The task is to find the pressure at which TiAl3 (I4/mmm) has a basal-plane Drude plasma energy of 4.497 eV, within 0.007 eV, using PBEsol calculations in VASP 6.6.1. Runs are possible at 0, 3, 6 and 9 GPa, and at no other settings.

The first run, at 0 GPa, gives 4.364 eV. With the first run at a limit of the range and its value too low, the remaining candidates all lie on one side. Trying 3 GPa next gives 4.410 eV.

By a linear estimate from the last two runs, the target lies near 8.7 GPa. The run at 9 GPa, the nearest setting available, gives 4.501 eV. That meets the target within the tolerance, so no further runs are needed.